The aim is the biaxial strain in the (001) plane giving BN (zinc blende) a mean nearest-neighbour distance of 1.561 Å, within 0.001 Å, found by MACE-MPA-0+D3(BJ) calculations in MACE. Values exist only at -2.4, -1.6, -0.8 and 0 %, with no intermediate settings.

Run one, at 0 %, gives 1.565 Å. The result is too high, and because stretching a crystal usually moves its atoms apart, the correction points toward -0.8 %. The run there gives 1.559 Å. Neither -0.8 % nor 0 %, adjacent among the available settings, gives a result within the tolerance of the target value, although the target of 1.561 Å lies between them. The best available is -0.8 %, at 1.559 Å. The straight line joining the two results meets the target at about -0.53 %.